Strain along [001] under uniaxial stress as a control on the phonon-limited hole mobility at 300 K of ZnSe (zinc blende)

The task was to find the strain along [001] under uniaxial stress that brought the phonon-limited hole mobility at 300 K of ZnSe (zinc blende) to 88.0 cm²/(V s), within 1.0 cm²/(V s). Calculations were done with PBEsol in Quantum ESPRESSO 7.5. The mobility also draws on other calculations: HSE06 bands from VASP, and GGA electron–phonon couplings from Quantum ESPRESSO. Runs were possible only at -2.4, -1.6, -0.8 and 0 %.

A first run at -2.4 % gave 100.0 cm²/(V s). With the first run at one end of the range and its value too high, the remaining settings all lay on one side. We ran -1.6 % next and obtained 88.3 cm²/(V s). That result lay close enough to the target of 88.0 cm²/(V s), so no further runs were made.